There are 10 crystals of three elements to choose from, and the one wanted has a mean nearest-neighbour distance of 2.6643 Å, to within 0.0030 Å. Its mean nearest-neighbour distance is found by calculations with bond-order in LAMMPS, done for one candidate after another.

Before the search starts, the mean atomic mass of each candidate is known. The values are given below.

```
candidate,structure,mean atomic mass (u)
Cd3TeSe2,P3m1,103.80
Cd2TeSe,P3m1,107.85
Zn2CdTe3,P3m1,104.33
Cd4Te3Se,P-43m,113.93
Cd6TeSe5,Cm,99.74
ZnCd2Te3,Cmc2_1,112.17
ZnCd4Te5,R3m,115.30
ZnCdTe2,Pmn2_1,108.25
Cd3Te2Se,P6_3mc,111.90
Cd2TeSe,F-43m,107.85
```

The choice of candidates was guided by a trend seen in earlier results for crystals of three elements: those with a higher mean atomic mass mostly have a larger mean nearest-neighbour distance.

The search starts with Cd3TeSe2, which gives 2.6414 Å.

Since the result is below the target, a crystal with a higher mean atomic mass is chosen next. This is Cd2TeSe (P3m1), whose mean atomic mass is 107.85 u, and it gives 2.6634 Å.

With this value inside the tolerance, this crystal is the one that was looked for.